**Search over strain along [001] under uniaxial stress for a given volume per atom of Fe5Co4Ni3Pt2 (P4mm)**

The question addressed here is at which strain along [001] under uniaxial stress the volume per atom of Fe5Co4Ni3Pt2 (P4mm) comes to 11.464 Å³, allowing a deviation of 0.005 Å³. Calculations with EAM, run in LAMMPS 22 Jul 2025, are used to answer it. Calculations in this data set can be run only at -3, -1.5, 0, +1.5 and +3 %, and no intermediate settings are available.

Starting at 0 %, the value obtained is 11.489 Å³. The result up to here was too high. Given that stretching a crystal usually gives it more volume, the appropriate next setting was −1.5 %, and it gave 11.462 Å³. This is within the tolerance of the target, so the search ended here after two runs.